The question is which of 10 crystals that contain gallium reaches a minimum direct gap of 1.547 eV within 0.060 eV. Each candidate gets its own PBE calculation in GPAW.

I list the volume per atom of each candidate here, as known from earlier calculations.

\begin{tabular}{lrr}
\hline
candidate & structure & volume per atom (Å³) \\
\hline
YScGaN3 & P3m1 & 11.9 \\
Al3Ga2InSb6 & C2 & 30.9 \\
LiGaO2 & P4/mmm & 8.8 \\
GaInS3 & R32 & 20.8 \\
Al2Ga3As5 & Imm2 & 23.8 \\
Sc2GaInO6 & Cm & 12.2 \\
AlGaSbP & P3m1 & 25.2 \\
ScGaS3 & R3c & 20.3 \\
Ga3AsP2 & Cmc2\_1 & 22.1 \\
Al2GaInS6 & R3 & 19.1 \\
\hline
\end{tabular}

In earlier results for crystals that contain gallium, the volume per atom and the minimum direct gap mostly move in opposite directions, with a larger volume per atom usually meaning a smaller minimum direct gap. This guides my choice. For Ga3AsP2, the first candidate, I get 0.982 eV. The result is too low. Next is Al2GaInS6, whose volume per atom is smaller at 19.1 Å³, and it gives 1.456 eV. The value falls short, so the next candidate is Sc2GaInO6, with the smaller volume per atom of 12.2 Å³. I get 3.339 eV. I made three runs in total and stop here. The volume per atom of the wanted crystal should lie between 12.2 Å³ and 19.1 Å³, according to the results and the guiding rule, yet no candidate left to try falls between those values. The closest I came was 1.456 eV, for Al2GaInS6.